We want the pressure at which TiRu (CsCl type) has a volume per atom of 13.917 Å³, within 0.010 Å³. The calculations for this are done with PBEsol in CP2K. One practical point before we go on: calculations can be done only at 0, 1.5, 3 and 4.5 GPa.

Our first run is at 0 GPa. It gives 14.168 Å³. The current result is too high. We can use what we know, namely that pressure lowers the volume per atom, to pick 1.5 GPa as the next setting. It gives 14.081 Å³.

The linear estimate from the last two runs is about 4.3 GPa. The closest setting we can use is 4.5 GPa, which gives 13.912 Å³. That is close enough to the target of 13.917 Å³, so the search stops here after three runs.